# Longitudinal speed of sound across crystals that contain molybdenum

This page tracks a search among 12 crystals that contain molybdenum. The goal is a longitudinal speed of sound of 7.07 km/s, give or take 0.10 km/s. Candidates are calculated one by one with MACE-MPA-0 in MACE 0.3.16.

The table below shows the mean nearest-neighbour distance for each candidate. These values come from earlier calculations.

| candidate | structure | mean nearest-neighbour distance (Å) |
|---|---|---|
| TaMoN2 | Imm2 | 2.2018 |
| HfIr2MoSi2 | Pmn2_1 | 2.4928 |
| CuMo | P4/mmm | 2.6047 |
| HfMoS3 | P2_1/m | 2.4683 |
| Mo3B | Cmcm | 2.3283 |
| Nb7MoN8 | Pmm2 | 2.1975 |
| Ti2MoSi4Ge2 | C222 | 2.5605 |
| TaWMo2C4 | P3m1 | 2.1978 |
| ReMo2O9 | P-3m1 | 1.8991 |
| Ti2CrMo3N6 | P-31m | 2.1226 |
| TiMo3N4 | P2/m | 2.1528 |
| MnAl2Mo3 | P4mm | 2.6145 |

For crystals that contain molybdenum, earlier results link mean nearest-neighbour distance and longitudinal speed of sound. As the mean nearest-neighbour distance rises, the longitudinal speed of sound usually falls. The choice follows that link. We start with CuMo. The result is 5.68 km/s. The value falls short. HfMoS3 has a smaller mean nearest-neighbour distance, namely 2.4683 Å. We calculate it and get 4.80 km/s. The result for HfMoS3 does not follow the trend. The mean nearest-neighbour distance is not the only thing that counts. Since the value is too low, we look for a smaller mean nearest-neighbour distance. Ti2CrMo3N6 has 2.1226 Å. It gives 9.01 km/s. The last two results suggest, by a straight line, a mean nearest-neighbour distance of about 2.2819 Å. Among those left, Mo3B is nearest with 2.3283 Å. It yields 6.56 km/s. A straight line through the last two results puts the target at a mean nearest-neighbour distance of about 2.2855 Å. Of the remaining candidates, TaMoN2 comes nearest (2.2018 Å). It gives 7.10 km/s. The result is close enough to the target. So this crystal is the one we wanted.